A screen of sheets that contain selenium for a chosen electron affinity

The goal is an electron affinity of 5.257 eV, within 0.080 eV, among 13 sheets that contain selenium. Each candidate is calculated in turn, using LDA in CP2K 2026.2. Earlier calculations give the band gap of each candidate, listed below.

\begin{tabular}{lrr}
\hline
candidate & form & band gap (eV) \\
\hline
Ti2SeS3 & single layer & 0.227 \\
BiAs3Te4Se2 & single layer & 0.671 \\
Sn2Se3S & single layer & 0.704 \\
BiSbSeS2 & single layer & 0.559 \\
Ge8Te5Se3 & single layer & 0.724 \\
Ge4TeSe3 & single layer & 0.793 \\
Al2GaSe2S & single layer & 2.106 \\
MnBi2Te2Se2 & single layer & 0.494 \\
Ga3Se2S & single layer & 2.202 \\
Bi2Se3 & 2 layers & 0.428 \\
MoSe2 & turned 180°, Se over a hollow & 1.242 \\
SbAsTe2Se & single layer & 0.338 \\
SnSe2 & 3 layers & 0.536 \\
\hline
\end{tabular}

The choice is guided by earlier results for sheets that contain selenium: where the band gap is larger, the electron affinity is mostly smaller.

A first run on MoSe2 yields 3.953 eV. With the result too low, we turn to Ti2SeS3, which has a smaller band gap (0.227 eV). Result: 6.024 eV. A linear estimate based on the last two results gives a band gap of about 0.603 eV. Of the remaining crystals, BiSbSeS2 is closest at 0.559 eV, and its result is 5.198 eV. The search is therefore over: this crystal meets 5.257 eV.